At which share of As replaced by P does the lattice parameter a of AlInBiAs (Pmm2) come to 4.339 Å, within 0.005 Å? This is determined with PBEsol in VASP 6.6.1. No settings other than 0, 25, 50, 75 and 100 % were considered in the runs.

The search is started at 100 %, which gives 4.233 Å.

A value that is too low was obtained in the first run, which used the extreme setting. Only one side is therefore left, and 75 % is run next, giving 4.260 Å.

From the last two runs, a straight line suggests about 2 %. The closest setting available is 0 %, which yields 4.336 Å.

With this, the tolerance is satisfied. In total, three runs were made.